We search 10 crystals of space group Amm2 for a longitudinal speed of sound of 6.1 km/s, with a tolerance of 0.1 km/s. Candidates are calculated one by one using MACE-MPA-0 in MACE.

For guidance we use the mean atomic mass, which is known for all candidates:

| candidate | mean atomic mass (u) |
|---|---|
| CrW2As2C | 96.9 |
| Ge3SnPb3C | 121.3 |
| ScNbPb2O6 | 64.8 |
| MgZrHfO5 | 46.8 |
| BaSrCu2Ge6 | 78.8 |
| Ta5V3N8 | 73.1 |
| Ge7C | 65.1 |
| NiPtGe | 108.8 |
| Al3CoNi4Si2 | 43.1 |
| ZnCdGe4O10 | 39.3 |

The search is guided by earlier results for crystals of space group Amm2: where the mean atomic mass is higher, the longitudinal speed of sound is mostly lower.

1. We start with Ge7C and obtain a longitudinal speed of sound of 4.6 km/s.
2. The value is too low. ZnCdGe4O10, with a lower mean atomic mass of 39.3 u, comes next and gives 6.1 km/s.

This crystal meets the target of 6.1 km/s, and the search stops here.